For Ge (diamond), the share of Ge replaced by Si giving a volume per atom of 20.15 Å³ within 0.10 Å³ is located with PBEsol calculations in GPAW. Calculations are available only at 0, 12.5, 50, 75 and 100 %.

The first run, at 0 %, gives 23.01 Å³. The value from the first run, made at an extreme setting, exceeds the target. The search therefore moves to the settings on one side, starting with 12.5 %, which gives 22.58 Å³. From a straight line through the last two results, the target lies at about 83 %. We run at 75 %, the nearest setting available, and obtain 20.77 Å³. A straight line through the last two runs reaches the target at about 96 %. The nearest available setting, 100 %, gives 20.13 Å³. This is within tolerance of the target, and the search ends.